# Screening crystals of the Cu3Au type for a given Fermi velocity

Which of these 10 crystals of the Cu3Au type has a Fermi velocity of 12.36 ×10⁵ m/s, within 0.30 ×10⁵ m/s? We calculate the Fermi velocity with WC in SIESTA 5.4.2, one candidate at a time.

For each candidate, the mean nearest-neighbour distance is known from previous calculations. We list these values first.

| candidate | mean nearest-neighbour distance (Å) |
|---|---|
| AgAu3 | 2.8850 |
| ScPd3 | 2.7906 |
| TiAl3 | 2.8002 |
| VZn3 | 2.6522 |
| LaPd3 | 2.9489 |
| YPd3 | 2.8744 |
| Nb3Ag | 2.9118 |
| InAg3 | 2.9519 |
| Ag3Au | 2.8733 |
| AgW3 | 2.8160 |

The search is guided by a trend seen in earlier results for crystals of the Cu3Au type, where a larger mean nearest-neighbour distance mostly goes with a higher Fermi velocity.

The first candidate is Ag3Au, and its Fermi velocity comes out as 11.11 ×10⁵ m/s. Too low. We therefore choose Nb3Ag, with a larger mean nearest-neighbour distance of 2.9118 Å, and obtain 3.77 ×10⁵ m/s. This is a reminder that mean nearest-neighbour distance is only a guide. The result for Nb3Ag went the wrong way, and the search goes on. Since we are below the target, we move to a larger mean nearest-neighbour distance. The candidate is InAg3 (2.9519 Å), and it gives 12.22 ×10⁵ m/s. That is within the tolerance, so this crystal is the one we wanted.